This search looks for the thickness of a film with (110) faces that brings the mean nearest-neighbour distance of TiPtSi (half-Heusler) to 2.448 Å, with a tolerance of 0.003 Å, using PET-OMAD-S calculations run in UPET. We were able to run the calculations at 4.2, 6.3, 8.3 and 10.4 Å, and at no other settings.

A first calculation at 4.2 Å gives a value of 2.416 Å.

Since the value from the first run is too low and that run already used the end of the range, every remaining candidate lies on one side. The next candidate, 8.3 Å, gives 2.455 Å.

The values at 4.2 Å and 8.3 Å lie on opposite sides of the target, so 6.3 Å is chosen next. The result is 2.446 Å.

This is within the tolerance of the target, so the search ends here.